## Search over biaxial strain in the (001) plane for a chosen strain normal to the plane of Ba2TiNbO6 (P4/mmm)

This search determined the biaxial strain in the (001) plane at which the strain normal to the plane of Ba2TiNbO6 (P4/mmm) equalled 1.4 % within 0.1 %, using PBE in GPAW 26.7.0. The available settings were limited to -2, -1, +1 and +2 %, and no runs were made at other values.

At +1 %, the starting point, the result was -0.6 %. The result up to this point was too low. Because a crystal that is stretched in a plane usually gets thinner across it, the setting was changed to -1 %. This gave 0.7 %. The straight line through the two most recent results crossed the target near -2.1 %. At -2 %, the nearest available setting, the result was 1.4 %. With this value inside the tolerance, the search was complete after three runs.